At which strain along [001] under uniaxial stress does the volume per atom of ZnC2S4 (P2_1/c) reach 18.32 Å³, within 0.01 Å³? We answer this with rev-vdW-DF2 calculations in Quantum ESPRESSO 7.5. Only a fixed set of settings can be used. These are -1.5, -1, -0.5 and 0 %.

Our first calculation is at -0.5 %. It yields 18.40 Å³.

With the value too high, and knowing that stretching a crystal usually gives it more volume, we choose -1 %. This run gives 18.36 Å³.

A straight line through the last two runs reaches the target at about -1.50 %. The nearest available setting is -1.5 %. It gives 18.32 Å³.

That is within the tolerance, so the search stops here.